Our goal here: a volume per atom of 21.135 Å³ for SiGe (wurtzite), within 0.040 Å³, by choosing the right biaxial strain in the (0001) plane. All runs are done with r2SCAN in GPAW. You can pick from -2.4, -1.6, -0.8 and 0 %, and no other settings are possible for the runs.

Starting at 0 %, we obtain 21.448 Å³.

A value that is too high has to be corrected, and because stretching a crystal usually gives it more volume, the correction means going to -1.6 %. That run gives 20.864 Å³.

Fitting a straight line to the last two points gives about -0.86 %. The closest setting we can use is -0.8 %, with a result of 21.155 Å³.

That is close enough to 21.135 Å³, and the search ends after three runs.

For reference, here are all of the runs in the order they were carried out.

<table>
<tr><th>strain (%)</th><th>volume per atom (Å³)</th></tr>
<tr><td>0</td><td>21.448</td></tr>
<tr><td>-1.6</td><td>20.864</td></tr>
<tr><td>-0.8</td><td>21.155</td></tr>
</table>